Choosing the thickness of a film with (100) faces at which VAl3 (I4/mmm) attains a required mean nearest-neighbour distance

We want the thickness of a film with (100) faces at which VAl3 (I4/mmm) has a mean nearest-neighbour distance of 2.6195 Å, within 0.0020 Å. To find it, runs are made with PET-OMat-S in UPET. Only the settings 3.8, 5.7, 7.5 and 9.4 Å are available for calculation.

We begin at 5.7 Å, which gives 2.6551 Å. That is too high, and one run does not show which way to go, so a second run is made at 9.4 Å. It gives 2.6573 Å. The direction was wrong, so we try 3.8 Å, on the opposite side. The result is 2.6184 Å. The result falls within the tolerance, so no further runs are needed. In all, three runs were made.